### A search over pressure for a chosen lattice parameter a of ZrHf2MoN4 (P3m1)

Calculations with MACE-MPA-0 in MACE were used to determine at which pressure the lattice parameter a of ZrHf2MoN4 (P3m1) came to 3.0855 Å, within 0.0020 Å. Runs could be performed only at 0, 2.5, 5, 7.5 and 10 GPa.

The first value obtained, at 0 GPa, was 3.1088 Å.
Because pressure usually shortens the lattice parameters, and the value obtained so far was too high, the appropriate next setting was 2.5 GPa. It gave 3.0969 Å.
Drawing a straight line through the last two results placed the target near 4.9 GPa. The closest setting available was 5 GPa, and it gave 3.0860 Å.
The result lay within the tolerance of the target, so the search for 3.0855 Å was complete after three runs.